The band gap of Al3SbP2 (I-4m2) as a function of biaxial strain in the (001) plane, with a search for a target value

Using GLLB-SC in GPAW, I searched for the biaxial strain in the (001) plane that gives Al3SbP2 (I-4m2) a band gap of 1.65 eV, within 0.01 eV. The geometries used here had been relaxed with PBEsol in advance. Runs were possible only at -0.8, 0, +0.8 and +1.6 %, so the answer is limited to these settings.

Starting at 0 %, I get 1.85 eV. That is too high, and from one run I cannot tell which way to go, so I make a second run at −0.8 %. It gives 1.65 eV. This falls within the tolerance, so I ended the search.